Crystals that contain gallium with a chosen effective electron mass

This entry searches 15 crystals that contain gallium for one with an effective electron mass of 0.37 mₑ, within 0.01 mₑ. Each candidate is calculated in turn with PBE+D3(BJ) in GPAW. For each candidate, the band gap is known from earlier calculations:

| candidate | band gap (eV) |
|---|---|
| Ga5InTe6 (Cm) | 0.7 |
| AlGaO3 (Pmn2_1) | 2.2 |
| AlGa2In5Te3Se5 (Pm) | 0.3 |
| GaSe (R3m) | 0.8 |
| Ga6In2TeSe7 (P3m1) | 0.4 |
| Al5Ga3Te3Se3S2 (Pm) | 0.9 |
| Al4Ga2SbAs4P (C222) | 1.1 |
| AlGa2As3 (P3m1) | 0.8 |
| Al3Ga3Sb3As2P (P31m) | 0.3 |
| GaAs (wurtzite) | 0.4 |
| Ga4SeS3 (P3m1) | 1.3 |
| AlGa3In4Se4S4 (Pm) | 0.8 |
| Ga3InSe4 (P1) | 0.7 |
| AlGa3Te2Se2 (Cm) | 0.5 |
| Ga4SeS3 (Cm) | 1.2 |

Among crystals that contain gallium, a larger band gap has mostly gone with a larger effective electron mass in earlier results. That is a useful guide for picking the next candidate.

First up is GaAs, with a result of 0.03 mₑ.

That is below the target. Next comes AlGaO3, with a larger band gap of 2.2 eV, and it gives 0.38 mₑ.

So this is the crystal in question, and the search stops after two runs.